### Setting the minimum direct gap of Sr2ZnS3 (Pnma) through adjustment of the biaxial strain in the (001) plane

Using GPAW with HSE06@PBE, a series of runs is made to locate the biaxial strain in the (001) plane at which the minimum direct gap of Sr2ZnS3 (Pnma) matches 3.55 eV to within 0.01 eV. Each structure had already been relaxed with PBE, and these calculations were performed on the resulting geometries. The available runs are restricted to -2.4, -1.2, 0, +1.2 and +2.4 %.

A first calculation at 0 % returns 3.49 eV. That is too low, but which way to go is not yet known from one run. A trial at +1.2 % gives 3.42 eV. The last two points, joined by a straight line, meet the target at around -1.0 %. Taking the nearest available setting, -1.2 %, the result is 3.53 eV. The change was in the right direction but too small. A run further along, at -2.4 %, gives 3.55 eV. The target is reached to within tolerance, and the search ends.

A summary of the runs, in the order in which they were undertaken, is given in the following table.

```
strain (%)  minimum direct gap (eV)
0                              3.49
1.2                            3.42
-1.2                           3.53
-2.4                           3.55
```